This search looks for the strain along [001] under uniaxial stress that brings the volume per atom of Ni4SiGe3 (Pmn2_1) to 12.535 Å³ within 0.006 Å³. All runs use LDA in VASP. The available settings are 0, +1, +2 and +3 %, and runs at settings in between are not possible.

Starting at 0 %, the calculation gives 12.489 Å³.

At present the value is too low. Physics tells us that stretching a crystal usually gives it more volume, so +1 % comes next. Its result is 12.537 Å³.

That is close enough to 12.535 Å³, and the search stops after two runs.